The band gap of ZrHf2SiO8 (I-4m2) as a function of biaxial strain in the (001) plane

This section locates, by r2SCAN calculations in VASP, the biaxial strain in the (001) plane for which the band gap of ZrHf2SiO8 (I-4m2) equals 4.67 eV within 0.01 eV. Calculations are available only at -1.5, -0.75, 0, +0.75 and +1.5 %.

The calculation at 0 %, the starting point, gives 4.72 eV. The result lies above the target. To establish the direction, a second run at −1.5 % is needed, and it gives 4.62 eV. A straight line through the two most recent points meets the target near −0.75 %. The run at −0.75 %, the nearest possible setting, yields 4.67 eV. The result meets the target of 4.67 eV within the tolerance, ending the search after three runs.

The runs described above are listed below in the order in which they were made.

```
strain (%),band gap (eV)
0,4.72
-1.5,4.62
-0.75,4.67
```